This entry seeks the biaxial strain in the (0001) plane at which GaP (wurtzite) has a mean nearest-neighbour distance of 2.3274 Å. A deviation of 0.0010 Å is accepted. The runs use PBE+D4 in VASP 6.6.1. Only the settings -1.5, -1, -0.5 and 0 % are available for runs.

The first run, at 0 %, gives 2.3492 Å.
The result up to now is too high. The relevant fact is that stretching a crystal usually moves its atoms apart. This points toward -0.5 %. At -0.5 % the value is 2.3416 Å.
A straight line through the two latest points reaches the target at roughly -1.43 %. The setting -1.5 % comes closest. The run there gives 2.3269 Å.
This lies within the tolerance, and the search ends.

Table of runs, in order of calculation:

\begin{tabular}{lr}
\hline
strain (\%) & mean nearest-neighbour distance (Å) \\
\hline
0 & 2.3492 \\
-0.5 & 2.3416 \\
-1.5 & 2.3269 \\
\hline
\end{tabular}